The search described here concerns the biaxial strain in the (001) plane at which the volume per atom of SrSi2 (P4_132) attains 22.997 Å³, allowing a deviation of 0.020 Å³. It relies on calculations with PBEsol, run in GPAW. Calculations can be performed only at the following settings: 0, +0.75, +1.5 and +2.25 %.

At 0 %, the first run produces a value of 22.860 Å³. The result so far is too low. The relation that stretching a crystal usually gives it more volume determines the side on which the search continues, and the calculation at +1.5 % yields 23.154 Å³. Drawing a straight line through the two most recent runs gives an estimate of about +0.70 %. Of the available settings, +0.75 % lies nearest, and the run there gives 23.002 Å³. This value lies within the tolerance, and the search concludes.